Using MACE 0.3.16 with MACE-MPA-0, we look for the pressure at which the mean nearest-neighbour distance of AlInCu2O4 (P-6m2) comes to 1.9037 Å, to within 0.0010 Å. Sampling is restricted to 0, 2, 4 and 6 GPa, with nothing in between.

With 0 GPa as the starting point, the value is 1.9180 Å.

The value so far is too high. Since pressure usually brings the atoms closer together, the next run moves to 4 GPa, which gives 1.9036 Å.

The target of 1.9037 Å is met within the tolerance, and the search is complete after two runs.